We calculate the density of Ag3As (Pmm2) with PBEsol in GPAW at several values of the biaxial strain in the (001) plane until it equals 9.706 g/cm³ within 0.010 g/cm³. The search is restricted to the settings -2, -1, 0, +1 and +2 %.

First, at 0 %, the result is 9.653 g/cm³. The value is too low. Since stretching a crystal usually lowers its density, the next setting is −1 %, which gives 9.710 g/cm³. This matches 9.706 g/cm³ within the tolerance. The search ends after two runs.